Our task is to find the biaxial strain in the (010) plane that brings the in-plane stress of Ti2NbWO8 (P2/m) to 4.56 GPa, within 0.80 GPa. Each trial is a calculation with PBEsol, run in Quantum ESPRESSO 7.5. The choice is restricted. Runs are possible at -2, -1, +1 and +2 %, and not at values in between.

The first run, at -1 %, gives -4.13 GPa.

Here the result is too low. Since more stretching needs more tensile stress, we can tell where to look rather than guess. The next run uses +2 %, and it yields 8.05 GPa.

Drawing a straight line through the last two results, we expect the target near +1.1 %. We run at +1 %, the closest setting available, and obtain 4.09 GPa.

The result lies within the tolerance, so no further runs are needed.